At which pressure does TaRu2 (P6_422) reach a volume per atom of 15.28 Å³, within 0.02 Å³? We answer this with r2SCAN calculations in VASP. We can run at 0, 2, 4 and 6 GPa only.

The first run, at 6 GPa, gives 14.95 Å³. Next comes 4 GPa, chosen because pressure lowers the volume per atom and the value so far is too low. This run gives 15.05 Å³. The linear estimate from the last two runs is about -0.6 GPa. At 0 GPa, the nearest setting available, the result is 15.27 Å³. That is close enough to the target of 15.28 Å³, and the search stops here.